Calculations with LDA in VASP are used to find the biaxial strain in the (0001) plane that brings the band gap of Cs2In2Br3F3 (R3m) to 2.41 eV within 0.01 eV. Calculations are available only at the following settings: 0, +1.2, +2.4 and +3.6 %.

The first run, at 0 %, gives 2.34 eV. The first run used the setting at one end of the available range, and its result was too low. Only settings on one side therefore remain, and the next run uses +1.2 %. It gives 2.38 eV. A linear estimate from the last two runs places the target near +2.1 %. The run is therefore made at +2.4 %, the closest available setting, and gives 2.41 eV. The result agrees with the target of 2.41 eV within the tolerance, so no further runs are needed.

For reference, the complete set of runs is tabulated below in the sequence in which they were carried out.

<table>
<tr><th>strain (%)</th><th>band gap (eV)</th></tr>
<tr><td>0</td><td>2.34</td></tr>
<tr><td>1.2</td><td>2.38</td></tr>
<tr><td>2.4</td><td>2.41</td></tr>
</table>